# Which share of Na replaced by K gives Na (bcc) the wanted volume per atom?

The question here is at which share of Na replaced by K the volume per atom of Na (bcc) reaches 52.995 Å³, within 1.000 Å³. Calculations with PBE in VASP 6.6.1 answer it. Keep in mind that we can only run the calculations at 0, 25, 50 and 75 %, so the answer has to be one of those settings.

Starting at 75 %, the value is 62.693 Å³.

Starting at an extreme setting has a useful consequence here: the value was too high, so every remaining candidate lies on the same side. The next run used 25 % and returned 44.471 Å³.

From the last two runs, a linear estimate gives about 48 %. Taking the nearest available setting, 50 %, the result is 53.665 Å³.

That is close enough to 52.995 Å³, so no further runs were needed.